Which crystal, of 13 crystals that contain niobium, reaches a formation energy of -0.29 eV/atom, within 0.02 eV/atom? Candidates are calculated singly with PET-OMat-S in UPET. Earlier calculations give the mean nearest-neighbour distance of each candidate:

```json
[
  {"candidate": "Nb2Cr2CN", "structure": "P4mm", "mean nearest-neighbour distance (Å)": 2.041},
  {"candidate": "TaNbWMo3", "structure": "Cmm2", "mean nearest-neighbour distance (Å)": 2.754},
  {"candidate": "TiNbSi3Ge", "structure": "C2", "mean nearest-neighbour distance (Å)": 2.571},
  {"candidate": "NbMoSi2Ge2", "structure": "F222", "mean nearest-neighbour distance (Å)": 2.590},
  {"candidate": "Nb2AlC", "structure": "P6_3/mmc", "mean nearest-neighbour distance (Å)": 2.365},
  {"candidate": "Ti6TaNbSi8", "structure": "Fmmm", "mean nearest-neighbour distance (Å)": 2.598},
  {"candidate": "HfNbCrN3", "structure": "I4mm", "mean nearest-neighbour distance (Å)": 2.093},
  {"candidate": "TaNbC2", "structure": "P-3m1", "mean nearest-neighbour distance (Å)": 2.239},
  {"candidate": "TaNbBi2", "structure": "Imm2", "mean nearest-neighbour distance (Å)": 2.885},
  {"candidate": "NbGeSb", "structure": "P4/nmm", "mean nearest-neighbour distance (Å)": 2.777},
  {"candidate": "NbMo3", "structure": "Fm-3m", "mean nearest-neighbour distance (Å)": 2.768},
  {"candidate": "TaNbGe", "structure": "I4/mmm", "mean nearest-neighbour distance (Å)": 2.677},
  {"candidate": "TaNb3Mo2", "structure": "P-3m1", "mean nearest-neighbour distance (Å)": 2.802}
]
```

For crystals that contain niobium, earlier results link a larger mean nearest-neighbour distance to a higher formation energy in most cases, which helps pick the next candidate.

1. TaNbBi2 comes first. Its formation energy is 0.50 eV/atom.
2. Too high. Next comes TaNbC2, with a smaller mean nearest-neighbour distance of 2.239 Å. Result: -0.58 eV/atom.
3. A straight line through the last two results puts the target at a mean nearest-neighbour distance of about 2.412 Å. Nb2AlC comes nearest among those left, at 2.365 Å, and gives -0.53 eV/atom.
4. The result falls short of the target, so a crystal with a larger mean nearest-neighbour distance follows. TiNbSi3Ge, with 2.571 Å, gives -0.49 eV/atom.
5. That is too low, so the next candidate has a larger mean nearest-neighbour distance: TaNbWMo3, at 2.754 Å. It gives -0.06 eV/atom.
6. By a straight line through the two latest results, the target lies near a mean nearest-neighbour distance of 2.656 Å. TaNbGe, at 2.677 Å, is nearest and gives -0.30 eV/atom.

This meets the target: TaNbGe, with -0.30 eV/atom. Total: six runs.